The question is at which pressure the density of states near the Fermi level of BaFe2As2 (I4/mmm) reaches 0.597 states/eV per atom, within 0.008 states/eV per atom. Calculations with rev-vdW-DF2 in VASP 6.6.1 answer it. The input structures had been relaxed with PBEsol. Runs are available only at 0, 5, 10 and 20 GPa.

Starting at 0 GPa, the calculation gives 0.627 states/eV per atom. The starting setting was the most extreme one available. Its value exceeded the target. Settings on the far side do not exist, so the search moved the other way. With 10 GPa, the value is 0.552 states/eV per atom. From a straight line through the last two runs, the target lies at about 4.0 GPa. At 5 GPa, the nearest setting, the result is 0.593 states/eV per atom. This value lies close enough to the target of 0.597 states/eV per atom. The search is complete.

The following table gives every run from the text above. The rows follow the order of the runs.

```
pressure (GPa)  DOS within 0.2 eV of the Fermi level (states/eV per atom)
0                                                                   0.627
10                                                                  0.552
5                                                                   0.593
```